This search looks for a crystal with a minimum direct gap of 4.014 eV, within 0.200 eV, among 12 crystals that contain silicon. Each candidate is calculated separately with LDA as implemented in the unnamed plane-wave code. For each candidate, the mean atomic mass is known in advance. The values are as follows.

| candidate | structure | mean atomic mass (u) |
|---|---|---|
| Li2SiO3 | Cmc2_1 | 15 |
| SiO2 | I-42d | 20 |
| SiO2 | P6_422 | 20 |
| RuSi | P2_13 | 65 |
| Si11Sn | R3 | 36 |
| MgSiN2 | R3m | 20 |
| Si5GeN8 | I-4 | 23 |
| SiCO4 | P-6m2 | 17 |
| ZnIn2SiO6 | I4/m | 42 |
| Si2N2O | Cmc2_1 | 20 |
| NbAlSiGeO8 | I-4m2 | 29 |
| SiO2 | fluorite | 20 |

Earlier results for crystals that contain silicon show that those with a higher mean atomic mass mostly have a smaller minimum direct gap. This guides the choice of candidates. Si11Sn is calculated first. Its minimum direct gap is 0.783 eV. Since the value falls short of the target, the search moves to a lower mean atomic mass and takes Li2SiO3 (15 u). Its result is 5.749 eV. A straight line through the last two results places the target at a mean atomic mass of about 22 u. Of the remaining candidates, Si5GeN8 comes closest, at 23 u, and gives 3.883 eV. This meets the target within the tolerance, and the crystal sought is thus identified.